### Screening crystals that contain niobium for a specified formation energy

Among 9 crystals that contain niobium, a formation energy of -0.40 eV/atom (tolerance 0.04 eV/atom) is sought. Each candidate is calculated in turn with rVV10 using the unnamed code. Candidates and their mean nearest-neighbour distance, from prior calculations:

| candidate | structure | mean nearest-neighbour distance (Å) |
|---|---|---|
| Nb2W2Te4Se3S | P3m1 | 2.65 |
| NbPtSe2S2 | C2/m | 2.52 |
| NbMo2Sn2S10 | P-3m1 | 2.52 |
| NbWTe4 | P-6m2 | 2.80 |
| NbPt2S6 | C2/m | 2.44 |
| ScNbGe2F6 | Amm2 | 2.17 |
| Ta3NbS8 | P-3m1 | 2.50 |
| NbFeTe2Se2 | P-6m2 | 2.66 |
| TiNbSe | P4/nmm | 2.69 |

Trend from earlier results, limited to crystals that contain niobium: larger mean nearest-neighbour distance, mostly higher formation energy. Candidates are picked accordingly.

The first candidate is NbPtSe2S2, with a calculated formation energy of -0.54 eV/atom.

This is too low, so the next candidate has a larger mean nearest-neighbour distance: Nb2W2Te4Se3S, with 2.65 Å. It gives -0.41 eV/atom.

This is the crystal that was looked for, after two runs.